The question here is which biaxial strain in the (100) plane brings the mean nearest-neighbour distance of ZrNbO4 (P-4m2) to 2.077 Å within 0.001 Å. It is answered with PET-OMat-S calculations in UPET 0.3.1. The choice is limited to 0, +0.5, +1 and +1.5 %, because runs were possible only at these settings.

The first run, at 0 %, gives 2.080 Å. With the first run at the limit of the range and its value too high, only the settings on the far side were left to try. +1 % came next and gave 2.074 Å. A linear estimate based on the last two runs points to about +0.50 %. We therefore run at +0.5 %, the closest available setting, and obtain 2.077 Å. This meets the target within the tolerance, which ended the search.